At which biaxial strain in the (001) plane does the basal-plane product of resistivity and mean free path of AlCo (CsCl type) equal 22.32 ×10⁻¹⁶ Ω m², within 0.20 ×10⁻¹⁶ Ω m²? The question is answered by r2SCAN calculations in the unnamed code. The setting can take only the values -1.6, -0.8, +0.8 and +1.6 %, and no others are available for calculation.

The first run, at +0.8 %, gives 18.39 ×10⁻¹⁶ Ω m². This value is too low, and a single run does not show which way to go. A second run is therefore made at -0.8 %, giving 20.61 ×10⁻¹⁶ Ω m². A linear estimate from the last two runs places the target near -2.03 %. The closest available setting is -1.6 %, which gives 22.31 ×10⁻¹⁶ Ω m². This satisfies the tolerance. In total the search comprised three runs.

All calculations described above are summarized below in chronological order.

| strain (%) | basal-plane product of resistivity and mean free path (×10⁻¹⁶ Ω m²) |
|---|---|
| 0.8 | 18.39 |
| -0.8 | 20.61 |
| -1.6 | 22.31 |